# Finding the pressure that gives HfTi3Si2Ge2 (Pm) its wanted volume per atom

The task: find the pressure that gives HfTi3Si2Ge2 (Pm) a volume per atom of 15.54 Å³, within 0.03 Å³. We use PBEsol in VASP. The available runs use 0, 1.5, 3, 4.5 and 6 GPa, and nothing lies in between.

We start at 0 GPa and obtain 15.64 Å³. So far the value is too high. We know that pressure lowers the volume per atom. This points to 1.5 GPa as the next setting, and it yields 15.49 Å³. The target of 15.54 Å³ lies between the results for 0 GPa and 1.5 GPa, two neighbouring settings, but neither result falls within the tolerance. The closest is 1.5 GPa, with 15.49 Å³. A straight line between the two results reaches the target at about 1.0 GPa.